Out of 10 crystals of space group P-31m, which one comes to a density of 3.676 g/cm³, within 0.200 g/cm³? We check the candidates one after another with vdW-DF-C09 in SIESTA 5.4.2. To guide the search, the mean atomic mass of each candidate is listed below:

| candidate | mean atomic mass (u) |
|---|---|
| MgCd2Cl6 | 51.3 |
| HfCl3 | 71.2 |
| Tl2MoO6 | 66.7 |
| La2MoO6 | 52.2 |
| CaRh2O6 | 38.0 |
| CaCo2O6 | 28.2 |
| TiCl3 | 38.6 |
| SnCl3 | 56.3 |
| Mg2CdCl6 | 41.5 |
| CaIr2O6 | 57.8 |

Previous results give us a rule of thumb for crystals of space group P-31m. When their mean atomic mass is higher, their density is mostly higher too, and this guides the choice.

Our first calculation, for TiCl3, gives 2.933 g/cm³.

The result is below the target, so we turn to a crystal with a higher mean atomic mass, namely Mg2CdCl6 (41.5 u), which gives 3.040 g/cm³.

A straight line through the last two results puts the target at a mean atomic mass of about 58.7 u. Of the crystals left, CaIr2O6 comes closest, at 57.8 u, and it gives 7.677 g/cm³.

The value lies above the target. A crystal with a lower mean atomic mass should help, so MgCd2Cl6 (51.3 u) is next, giving 3.646 g/cm³.

This crystal fits the target of 3.676 g/cm³, and the search ends here.